Goal: which of 10 crystals of two elements has a density of 3.264 g/cm³, within 0.600 g/cm³? Density calculated one candidate at a time, with PBE in the unnamed plane-wave code. Known mean atomic mass for each candidate:

```
candidate	structure	mean atomic mass (u)
Os3Mo	Cu3Au type	166.66
Mg3Se4	P-3m1	55.54
Ir3Ru2	P-3m1	155.76
CoBr4	I4/mmm	75.71
LaO4	P-4m2	40.58
B2C	I4_1/amd	11.21
Cd3Te2	P-4m2	118.49
CuPd	CsCl type	84.98
Ti5Si	I4/mmm	44.57
SnO2	P2_1/c	50.24
```

Earlier results on crystals of two elements: mean atomic mass and density mostly rise together. A higher mean atomic mass usually means a higher density. This guides which candidate to try. First candidate: CoBr4. Density: 4.631 g/cm³. Too high. Next comes Mg3Se4, whose mean atomic mass is lower at 55.54 u. Its result is 4.070 g/cm³. Linear estimate: mean atomic mass near 26.56 u. Nearest remaining candidate is LaO4, at 40.58 u. Got 3.057 g/cm³. This crystal is the one we wanted. Search done after three runs.